A search among crystals of space group P1 that contain oxygen for a given density

Which of 12 crystals of space group P1 that contain oxygen has a density of 8.2 g/cm³, within 0.2 g/cm³? The density is calculated with PBE in the unnamed code, one candidate at a time.

Each candidate is listed below with its mean atomic mass, which is already known.

```
candidate	mean atomic mass (u)
BaTiO3	46.64
Hf2O3	81.00
HfO2	70.16
Be4Cd4Te5O3	73.23
Hf6Al2O15	59.34
AlGa3O6	33.21
HfSi3O8	32.56
CaHf7O15	66.50
Mg2Ti3O3	30.03
Zr7O16	38.89
CaTa3AlSi3O16	39.59
ZrTiAl2O7	27.73
```

In earlier results for crystals of space group P1 that contain oxygen, the density is mostly higher when the mean atomic mass is higher. This relation is used to select the next candidate.

The search starts with Hf2O3, which gives 9.9 g/cm³. With the result too high, the search turns to a lower mean atomic mass. CaHf7O15, with 66.50 u, gives 8.8 g/cm³. From a straight line through the last two results, the target corresponds to a mean atomic mass of about 58.59 u. The nearest candidate left is Hf6Al2O15, with 59.34 u. It gives 8.1 g/cm³. This crystal therefore meets the criterion, and the search stops after three runs.